Which of 8 sheets that contain zirconium reaches an electron affinity of 5.00 eV, within 0.06 eV? To answer this, I computed the electron affinity of one candidate at a time with r2SCAN in GPAW 26.7.0. Table 1 lists the mean nearest-neighbour distance of each candidate, taken from earlier calculations.

| candidate | mean nearest-neighbour distance (Å) |
|---|---|
| ZrSnSe4 | 2.6922 |
| ZrBr2 | 2.7628 |
| ZrHf3Se5S3 | 2.6018 |
| ZrI2 | 2.9473 |
| ZrHf3S8 | 2.5484 |
| ZrTiPtS6 | 2.4350 |
| ZrSe2 | 2.6954 |
| ZrHf3Se6S2 | 2.6229 |

The choice of candidates was guided by earlier results for sheets that contain zirconium, in which a larger mean nearest-neighbour distance was mostly accompanied by a smaller electron affinity.

The first candidate was ZrSnSe4, for which I obtained an electron affinity of 6.21 eV. That is too high. Moving to a larger mean nearest-neighbour distance, I calculated ZrI2, whose mean nearest-neighbour distance is 2.9473 Å, and found 3.81 eV. A straight line through the last two results puts the target at a mean nearest-neighbour distance of about 2.8208 Å. Of the remaining candidates, ZrBr2 comes closest, at 2.7628 Å, and it gave 3.83 eV. This is too low, so I turned to a crystal with a smaller mean nearest-neighbour distance: ZrSe2, whose mean nearest-neighbour distance is 2.6954 Å. It gave 5.11 eV. After four runs, the search ends without a match. The results so far, together with the rule that guided the search, place the wanted crystal at a mean nearest-neighbour distance between 2.6954 Å and 2.7628 Å, yet none of the untried candidates falls in that interval. The closest value I obtained was 5.11 eV, for ZrSe2.